Tuning the density of Cu (fcc) by pressure

This study addressed the pressure required for a density of 9.549 g/cm³ in Cu (fcc), within 0.030 g/cm³. The density was calculated with PET-MAD-S 1.6 using UPET. Only the settings 0, 2.5, 5, 7.5 and 10 GPa were available for the calculations.

The first run, at 0 GPa, gave 9.206 g/cm³.

The value obtained so far was too low. Since pressure raises the density, the search moved to 5 GPa, which gave 9.536 g/cm³.

This met the target of 9.549 g/cm³ within the tolerance, completing the search after two runs.